Among 12 crystals that contain indium, a crystal with an effective hole mass of 1.13 mₑ, within 0.07 mₑ, is sought. Calculations with SCAN in VASP 6.6.1 are carried out for one candidate after another. The geometries were taken from an earlier relaxation with PBE.

Earlier calculations provide the band gap of every candidate. The values are shown below.

```
candidate,structure,band gap (eV)
Al2GaInO6,Cm,2.46
ScAlGa2In2N6,Cm,1.50
ScAlGaInO6,Cm,3.06
AlInS3,R3c,1.96
Sc4GaIn2N7,Imm2,1.51
ScGa3In2N6,Cm,1.26
Y3Sc2Al6InN12,P31m,2.39
ScAl3In2N6,Cm,2.03
InP,zinc blende,0.75
Sc2AlIn2N5,I4mm,0.59
AlGa2In3AsP5,P1,1.04
Al5GaIn6As2P10,P1,1.46
```

In the earlier results for crystals that contain indium, the effective hole mass was mostly larger for crystals whose band gap is larger. This trend guided the order in which candidates were examined.

1. The calculation for the first candidate, Al5GaIn6As2P10, yields 0.25 mₑ.
2. A crystal with a larger band gap is required, as the last value is too low. AlInS3, whose band gap is 1.96 eV, yields 0.69 mₑ.
3. The straight line through the two latest results indicates a band gap of about 2.46 eV. Among those left, Al2GaInO6, at 2.46 eV, is nearest. It yields 4.94 mₑ.
4. A straight line through the last two results puts the target at a band gap of about 2.01 eV. Of the remaining candidates, ScAl3In2N6 comes closest with 2.03 eV, and it gives 1.18 mₑ.

The target of 1.13 mₑ is matched within the tolerance by this crystal, and the search was closed after four runs.